Calculations with SevenNet-0 in SevenNet 0.13.0 are performed on one candidate at a time to find which of 8 crystals of space group P6_3/mmc that contain selenium has an elastic constant C13 of 43.5 GPa, within 0.8 GPa. Values of the mean nearest-neighbour distance are available from earlier calculations for all candidates and are collected in the table below.

```
candidate,mean nearest-neighbour distance (Å)
InCuSe2,2.4042
Na2Se,2.9815
Zr2SeC,2.4692
AlInSe3,2.5765
AlAuSe2,2.4774
LiTaSe2,2.6505
GaInSe3,2.6249
ScInSe3,2.6852
```

Earlier results indicate that, within crystals of space group P6_3/mmc that contain selenium, the elastic constant C13 mostly falls as the mean nearest-neighbour distance rises: those with a larger mean nearest-neighbour distance have a lower elastic constant C13. The search was directed on this basis. The search is begun with AlAuSe2, giving 46.6 GPa. To lower the result, a crystal with a larger mean nearest-neighbour distance is selected: AlInSe3 (2.5765 Å). Its calculation yields 43.5 GPa. The target of 43.5 GPa is reached within the tolerance, and the search was completed after two runs with this crystal.